A screen of crystals that contain bromine by effective electron mass

Which of 10 crystals that contain bromine has an effective electron mass of 0.32 mₑ, within 0.03 mₑ? This is answered by calculating the effective electron mass of one candidate at a time, with r2SCAN in GPAW. Listed below is the band gap for each candidate, known from calculations carried out earlier.

```
candidate   structure  band gap (eV)
Ag3SBr            R32            0.7
Mg4CBr4        I4/mmm            1.5
BiBr3          P6_3/m            3.0
Ag3SBr             R3            0.9
CsRbBr2O6         R3m            4.3
CsRbSiI5Br       Imm2            0.5
Cs2AgBiBr6      Fm-3m            1.6
K2PtBr4        P4/mmm            1.7
CsGeIBr2       P4/mmm            0.5
YAg3Br6         Fm-3m            0.6
```

Earlier results for crystals that contain bromine show that those with a larger band gap mostly have a larger effective electron mass. This guides the choice of candidates. The search begins with CsRbBr2O6, which gives 0.83 mₑ. That is above the target. The next candidate therefore has a smaller band gap: Cs2AgBiBr6, at 1.6 eV, which gives 0.29 mₑ. This crystal meets the target of 0.32 mₑ, which ends the search.